# Screening films with (001) faces that contain silicon for a set work function

Candidate by candidate, PBEsol calculations in VASP test 11 films with (001) faces that contain silicon for a work function within 0.04 eV of 4.74 eV.

The following table collects the mean nearest-neighbour distance of each candidate, as known from earlier calculations.

```
candidate      crystal structure                     film  mean nearest-neighbour distance (Å)
TiSiSn(001)                    –   7 Å, Sn at the surface                                2.572
CoPtSi2(001)                P2_1                    4.7 Å                                2.327
TiSi2(001)                  Cmcm                    3.6 Å                                2.442
ZrSi(001)                   Pnma                    5.3 Å                                2.554
FeMoSi2(001)                P2_1                   14.0 Å                                2.346
NbIrSi(001)                 Pnma                    7.3 Å                                2.465
Co2PtSi6(001)               Immm                    5.7 Å                                2.278
NiRuSi2(001)                P2_1                   13.7 Å                                2.359
IrSi(001)                   Pnma                    6.3 Å                                2.371
HfTa2Si6(001)                  –  13 Å, Si at the surface                                2.578
Co2Si(001)                  Pnma                    7.0 Å                                2.290
```

In earlier results for films with (001) faces that contain silicon, candidates whose mean nearest-neighbour distance is larger mostly have a work function that is smaller. This guides which one the search tries.

We begin with TiSiSn(001), which gives 4.13 eV. The result falls short. The next candidate, NiRuSi2(001), has a smaller mean nearest-neighbour distance of 2.359 Å and yields 4.43 eV. That is too low, so we pick a crystal with a smaller mean nearest-neighbour distance: Co2PtSi6(001), with 2.278 Å. It gives 4.92 eV. Drawing a straight line through the latest two points, we expect the target at a mean nearest-neighbour distance of about 2.308 Å. Co2Si(001), with 2.290 Å, is the nearest choice and returns 4.76 eV. The result meets the target of 4.74 eV, so this crystal is the answer.